To find the share of Sb replaced by As at which AlB4Sb5 (Imm2) has a lattice parameter c of 5.0040 Å within 0.0200 Å, runs at several settings are calculated with PET-OMAD-S in UPET. Calculations are available only at 0, 40, 60, 80 and 100 %.

At 0 %, the first calculation gives 5.4413 Å. At the first setting, which lies at the edge of the range, the value was too high. The search continues on the only side left, with 60 %, and the result is 5.1655 Å. The last two runs, joined by a straight line, point to about 95 %. The nearest setting on offer is 100 %. It gives 4.9935 Å. This meets the target of 5.0040 Å within the tolerance, which ends the search.

For reference, the runs are summarized below in the order in which they were performed.

```
share replaced (%)   c (Å)
0                   5.4413
60                  5.1655
100                 4.9935
```